For HfO2 (I4_1/amd), which biaxial strain in the (001) plane gives a volume per atom of 13.87 Å³, within 0.01 Å³? We answer this with calculations in VASP 6.6.1, using PBEsol. Calculations can be run only at the following settings: -1, -0.5, 0, +0.5 and +1 %.

A first calculation at 0 % yields 13.76 Å³.

As things stand the result is too low. We know that stretching a crystal usually gives it more volume, and this points towards +1 %. That setting gives 13.86 Å³. Since this is close enough to 13.87 Å³, the search ends at this point.